Setting the lattice parameter a of LaScSi2O7 (C2) by adjusting the pressure

The aim is to find the pressure giving LaScSi2O7 (C2) a lattice parameter a of 6.903 Å, accurate to 0.010 Å. Each run is a SevenNet-0 calculation in SevenNet. The set of possible runs is fixed: 0, 4, 8, 12 and 16 GPa.

At 0 GPa, the first value obtained is 6.978 Å. The value so far is too high. Since pressure usually shortens the lattice parameters, the next run moves to 8 GPa, which gives 6.899 Å. That is within the tolerance, and the search is complete. An interpolation between the runs puts exactly 6.903 Å at roughly 7.59 GPa.